Calculations with PET-OMat-S+D3(BJ) in UPET are used to find the share of Ge replaced by Si at which Ge5SnN8 (Pm) has a volume per atom of 11.265 Å³, to within 0.090 Å³. At settings other than 0, 40, 60, 80 and 100 %, no runs could be done.

Starting at 0 % gives a value of 13.117 Å³.

With the first run at the limit of the range and its value too high, only the settings on the far side were left to try. 40 % came next and gave 12.422 Å³.

The last step went the right way but not far enough, so the next run is at 80 %, further on. It gives 11.710 Å³.

The last step was in the right direction but too short. Continuing to 100 % gives 11.293 Å³.

The result lies close enough to 11.265 Å³ to count as a match, and the search stopped here.